## VAsBr (Cmmm): setting the mean nearest-neighbour distance by adjusting the pressure

The question was at which pressure the mean nearest-neighbour distance of VAsBr (Cmmm) reaches 2.4330 Å, to within 0.0010 Å. I've tried to answer it with PBEsol calculations in the unnamed code. The calculations can only be run at 0, 1, 2, 3 and 4 GPa.

I started at 0 GPa, which gave 2.4407 Å. Because pressure usually brings the atoms closer together, a value that is too high tells you which side of the range to search. I therefore went to 1 GPa and got 2.4333 Å. That falls within the tolerance, so no further runs were needed.